**Screening crystals of space group Pm by minimum optical phonon frequency**

To find a minimum optical phonon frequency of 54 cm⁻¹, within 1 cm⁻¹, among 14 crystals of space group Pm, we evaluate the candidates one at a time with Stillinger-Weber in LAMMPS. Earlier calculations give the bulk modulus of each candidate, as the table below lists.

```
candidate,bulk modulus (GPa)
ZnCd2HgTe4,45
Cd6TeSe3S2,54
Zn2Cd2TeSe3,60
Zn2Hg4Te3Se3,51
Cd3HgTe3S,47
Hg6TeSe3S2,54
Cd2Hg2Te3Se,45
ZnCd2HgS4,66
ZnCd3Se4,57
Cd4TeSe2S,52
ZnHg3SeS3,69
Cd3HgSeS3,61
ZnCd3Te4,45
ZnCd2HgSe4,57
```

Earlier results indicate that, within crystals of space group Pm, the minimum optical phonon frequency is mostly higher where the bulk modulus is higher. This trend guides the selection. The search starts with ZnHg3SeS3, whose minimum optical phonon frequency comes out at 56 cm⁻¹. That is too high, so the next candidate has a lower bulk modulus: Cd3HgSeS3, at 61 GPa. It gives 68 cm⁻¹. The calculation for Cd3HgSeS3 departs from the target instead of approaching it. Other factors besides the bulk modulus clearly play a part, and the search proceeds. Since the value is too high, the search moves to Cd4TeSe2S, whose bulk modulus is lower at 52 GPa. Its result is 67 cm⁻¹. Too high, so we pick a crystal with a lower bulk modulus. The choice is ZnCd2HgTe4, at 45 GPa, which gives 48 cm⁻¹. A linear estimate calls for a bulk modulus of about 47 GPa. The nearest candidate still untried is Cd3HgTe3S, at 47 GPa, and its result is 53 cm⁻¹. This matches the target of 54 cm⁻¹, and the search stops after five runs.